For Mg2SiGeO6 (Cc), the density depends on the strain along [001] under uniaxial stress. Runs with PBEsol in VASP 6.6.1 are used to find where it equals 3.891 g/cm³, within 0.005 g/cm³. The available runs are limited to -2.4, -1.2, 0, +1.2 and +2.4 %.

At 0 %, the calculation yields 3.863 g/cm³.

At this stage the value is too low. Because stretching a crystal usually lowers its density, the search moves to -2.4 %. The result is 3.912 g/cm³.

By a linear estimate, the target lies at about -1.4 %. The closest setting we can use is -1.2 %, which gives 3.889 g/cm³.

The tolerance is satisfied. The search therefore ends.